For V2CuO6 (P-1), the aim was to find the biaxial strain in the (001) plane at which the volume per atom reaches 13.30 Å³, to within 0.02 Å³. The calculations were made with PET-OMat-S in UPET. Please keep in mind that the runs are restricted to -2.4, -1.6, -0.8 and 0 %.

A first run at 0 % gave a value of 13.72 Å³. It is known that stretching a crystal usually gives it more volume. As the value was too high, the next run used -1.6 %, and the result was 13.42 Å³. On a straight line through the two latest runs, the target falls at about -2.24 %. The run at -2.4 %, the closest available, gave 13.29 Å³. With this result the target is met within the tolerance, after three runs.